### Tuning HfNiSn (half-Heusler) to a wanted band gap by varying the share of Sn replaced by Ge

We want the share of Sn replaced by Ge at which HfNiSn (half-Heusler) has a band gap of 0.525 eV, give or take 0.010 eV. The runs below use PBEsol in VASP. The settings available are 0, 25, 50, 75 and 100 %. No other values can be run.

I started at 0 %, which gives 0.381 eV.

Too low on the first try, and that try was already at one end of the range. So the remaining candidates all lie on one side, and the next run uses 50 %, giving 0.456 eV.

Drawing a straight line through the last two points puts the target near 96 %. The closest setting I can use is 100 %, and it gives 0.587 eV.

The linear estimate through the last two runs is about 76 %. Running the nearest setting, 75 %, gives 0.519 eV.

The result is within the tolerance around the target, which ends the search after four runs.